We sought the biaxial strain in the (0001) plane at which the mean nearest-neighbour distance of Cd3Hg2Se2S3 (R3m) reaches 2.562 Å within 0.001 Å, using r2SCAN calculations in the unnamed code. Calculations are available only at the following settings: -1.5, -1, -0.5 and 0 %.

The first run, at 0 %, gives 2.574 Å. It is known that stretching a crystal usually moves its atoms apart. As the value so far was too high, the search moved to -1 %, where the result was 2.566 Å. A straight line through the last two runs reaches the target at about -1.50 %. The nearest available setting, -1.5 %, gives 2.562 Å. The result is within the tolerance, so no further runs were required.

The complete set of runs is given in the following table, ordered as they were performed.

| strain (%) | mean nearest-neighbour distance (Å) |
|---|---|
| 0 | 2.574 |
| -1 | 2.566 |
| -1.5 | 2.562 |